## Finding the biaxial strain in the (001) plane for a set maximum zone-centre phonon frequency without LO shift in YSc2Al3N6 (C2/m)

The search varies the biaxial strain in the (001) plane until the maximum zone-centre phonon frequency without LO shift of YSc2Al3N6 (C2/m) matches 707 cm⁻¹ within 2 cm⁻¹, using PBEsol in VASP. Only the settings -2, -1, 0, +1 and +2 % are available for this search.

Starting at +2 %, the calculation gives 674 cm⁻¹.

The first result, from a setting at the end of the range, lies below the target. The remaining settings all lie on one side, and the search picks 0 % from them. This run returns 696 cm⁻¹.

The last two runs, joined by a straight line, point to about −1.0 %. The search takes −1 %, the nearest available, and obtains 708 cm⁻¹.

This lies within the tolerance, so the search stops here.